We search 10 crystals of space group P2/m for a band gap of 0.57 eV, within 0.10 eV. Each candidate is calculated in turn with HSE06 in VASP. Before these calculations, all structures had been relaxed with r2SCAN.

We already have the mean atomic mass for every candidate, as follows.

| candidate | mean atomic mass (u) |
|---|---|
| MnGaSe2I | 81.90 |
| Y6ScAlN8 | 44.84 |
| PtSnSe4 | 104.95 |
| YScIn2N4 | 52.44 |
| SiGeSn2O8 | 38.84 |
| PtSnTe4 | 137.36 |
| Pb3TeSe2 | 151.19 |
| PtSnO4 | 62.96 |
| PtSnS4 | 73.67 |
| BaTiF6 | 37.40 |

Earlier data on crystals of space group P2/m show a trend. A higher mean atomic mass mostly comes with a smaller band gap. We start with PtSnSe4, which gives 0.00 eV. This is too low. A crystal with a lower mean atomic mass is next: PtSnS4, with 73.67 u. It gives 0.50 eV. That is within the tolerance, so this crystal is the one sought. The search took two runs.